The task is to determine at which biaxial strain in the (0001) plane the band gap of Li2HCl (R-3m) comes to 3.832 eV within 0.006 eV. Each run is a WC calculation in SIESTA. Only the settings 0, +1, +2 and +3 % are open to calculation, so the search proceeds over this list alone.

Our first run is made at 0 %, and it gives 3.950 eV. With the first setting taken from one end of the range, the value it gives is too high, and so the search can only continue in one direction. Moving on to +2 %, we obtain 3.874 eV. A straight line through the last two runs reaches the target at about +3.1 %. The nearest available setting is +3 %, and it gives 3.834 eV. The result lies within the tolerance, and the search for 3.832 eV is complete after three runs.